This search targets a longitudinal speed of sound of 2.20 km/s, within 0.20 km/s, among 9 crystals that contain hydrogen. Each candidate is calculated separately with PET-OMAD-S in UPET.

Previous calculations provide the following values of volume per atom for the candidates:

| candidate | volume per atom (Å³) |
|---|---|
| CaGeBH (P3m1) | 12.874 |
| Na4HI3 (Pm-3m) | 30.266 |
| BaH2 (Pnma) | 17.662 |
| Sr2H2BrCl (P4mm) | 19.882 |
| MgH2 (rutile) | 10.028 |
| CsH (rock salt) | 30.565 |
| NaH (rock salt) | 13.786 |
| LiH (rock salt) | 7.799 |
| KH (rock salt) | 22.029 |

Among crystals that contain hydrogen, previous calculations indicate that those with a larger volume per atom tend to have a lower longitudinal speed of sound. The search uses this trend.

The first candidate is NaH, with a longitudinal speed of sound of 5.68 km/s. This is too high, so a crystal with a larger volume per atom follows: KH, with 22.029 Å³. It gives 4.34 km/s. The value is too high. Next comes Na4HI3, with a larger volume per atom of 30.266 Å³, giving 3.05 km/s. Too high: the next candidate needs a larger volume per atom. CsH, at 30.565 Å³, yields 2.23 km/s. With the target of 2.20 km/s met, this crystal is the one sought, found after four runs.